## Finding the strain along [11-20] under uniaxial stress that gives SiGe (P-6m2) a chosen maximum zone-centre phonon frequency without LO shift

At which strain along [11-20] under uniaxial stress does the maximum zone-centre phonon frequency without LO shift of SiGe (P-6m2) come to 474.05 cm⁻¹, within 0.60 cm⁻¹? Calculations with PBE in GPAW answer this. Runs are available only at the following settings: -1.6, -0.8, 0, +0.8 and +1.6 %.

At +0.8 %, the starting point, the result is 467.22 cm⁻¹.

That is too low. One run does not show which way to go, so a second run follows at 0 %. It gives 469.13 cm⁻¹.

A straight line through the last two runs reaches the target at about -2.06 %. The nearest available setting is -1.6 %, which gives 476.18 cm⁻¹.

A linear estimate based on the last two runs suggests -1.12 %. Since -0.8 % is the nearest setting available, that is where the next run goes. It gives 474.08 cm⁻¹.

That is within the tolerance of the target, so the search ends after four runs in total.